At which biaxial strain in the (0001) plane does the mean nearest-neighbour distance of Hf4Se7S (P3m1) reach 2.666 Å, within 0.001 Å? We answer this with rev-vdW-DF2 calculations in Quantum ESPRESSO 7.5. The settings available for the runs are -1, 0, +1 and +2 %, and no others.

Run one is at -1 %. It gives 2.649 Å.
So far the result is too low. We know that stretching a crystal usually moves its atoms apart, so the next run uses +1 %. It gives 2.665 Å.
This meets the target of 2.666 Å within the tolerance. The search is complete.